We searched 8 crystals of three elements for one with a minimum direct gap of 3.730 eV, within 0.090 eV, calculating the minimum direct gap of each candidate in turn with HSE06 in VASP 6.6.1. The geometries came from an earlier relaxation with LDA.

Before the search, the mean atomic mass of every candidate was already known. The values are listed here.

```
candidate                  mean atomic mass (u)
SrTiO3 (cubic perovskite)                    37
Ga3As2P (I-4m2)                              65
TiBr2O (P4/mmm)                              56
ScInN2 (P4/mmm)                              47
BaTiO3 (R3m)                                 47
Li5Br2Cl3 (R-3m)                             30
HfPtGe (half-Heusler)                       149
Al3GaSb4 (P-4m2)                             80
```

We used a trend seen in earlier results for crystals of three elements: a higher mean atomic mass mostly went with a smaller minimum direct gap.

First, Al3GaSb4 was calculated, giving a minimum direct gap of 1.646 eV. The result was below the target, and we moved to a lower mean atomic mass with SrTiO3 (37 u), which gave 3.687 eV. With this result close enough to 3.730 eV, the search among the crystals was complete.